Which of the elemental crystals has the minimum optical phonon frequency we want

Let's search 8 elemental crystals for one whose minimum optical phonon frequency comes to 104 cm⁻¹, within 4 cm⁻¹, calculating one candidate at a time with PBE in ABINIT 10.8.3.

We can write down the volume per atom for each candidate, since earlier calculations already give it:

| candidate | structure | volume per atom (Å³) |
|---|---|---|
| Te | P3_221 | 34.7 |
| Si | Ia-3 | 18.5 |
| Si | P6_3/mmc | 20.4 |
| Ge | P6_3/mmc | 23.9 |
| Li | hcp | 20.2 |
| Re | hcp | 14.9 |
| C | P6_3/mmc | 5.7 |
| Tl | hcp | 31.4 |

Here is what guides the choice: among elemental crystals, a larger volume per atom mostly goes with a lower minimum optical phonon frequency, going by earlier results.

1. The first candidate is C, and it gives 528 cm⁻¹.
2. The result exceeds the target, and the search turns to a larger volume per atom. The choice is Tl, at 31.4 Å³, which yields 31 cm⁻¹.
3. This undershoots. The search turns to Ge, whose volume per atom is smaller at 23.9 Å³. The result is 50 cm⁻¹.
4. Below the target. Next is Li, whose volume per atom is smaller at 20.2 Å³, giving 106 cm⁻¹.

So the search is over, since this crystal is the one being looked for.